**Picking a crystal by volume per atom among crystals that contain cadmium**

Among 13 crystals that contain cadmium, I looked for one with a volume per atom of 12.98 Å³, give or take 0.80 Å³. Each candidate was calculated separately with PBEsol in VASP 6.6.1.

Here are the candidates with their known mean atomic mass:

```json
[
  {"candidate": "Cd3Hg5S8 (P3m1)", "mean atomic mass (u)": 99.79},
  {"candidate": "MgTi2CdO6 (R3)", "mean atomic mass (u)": 32.84},
  {"candidate": "ZnCdCu2O4 (P4/mmm)", "mean atomic mass (u)": 46.11},
  {"candidate": "Zn2CdSe2S (P3m1)", "mean atomic mass (u)": 72.20},
  {"candidate": "MgZnCd2O4 (Pmma)", "mean atomic mass (u)": 47.31},
  {"candidate": "Cd2Co3O5 (I-4m2)", "mean atomic mass (u)": 48.16},
  {"candidate": "Zn3CdTeSeS2 (Cm)", "mean atomic mass (u)": 72.41},
  {"candidate": "Cd3SiO (Pm-3m)", "mean atomic mass (u)": 76.26},
  {"candidate": "Cs2HfCdBr6 (P-3m1)", "mean atomic mass (u)": 103.61},
  {"candidate": "MgZnCd2As2I2 (Pm)", "mean atomic mass (u)": 89.77},
  {"candidate": "MgZn2CdSeS3 (Cm)", "mean atomic mass (u)": 55.33},
  {"candidate": "MgCd4Hg3Se4S4 (P3m1)", "mean atomic mass (u)": 94.99},
  {"candidate": "Mg3Zn2CdO6 (Pm)", "mean atomic mass (u)": 34.34}
]
```

What helps here is that, in earlier results for crystals that contain cadmium, a higher mean atomic mass has mostly come with a larger volume per atom. So the mean atomic mass can guide which one to check. First up: Zn2CdSe2S, with a volume per atom of 23.17 Å³. That's above the target. Next is ZnCdCu2O4, whose mean atomic mass is lower at 46.11 u, and it gives 10.44 Å³. A straight line through the last two results puts the target at a mean atomic mass of about 51.32 u. Of the candidates left, Cd2Co3O5 is closest (48.16 u), and it gives 12.76 Å³. It's within the tolerance, so this is the one. Total: three runs.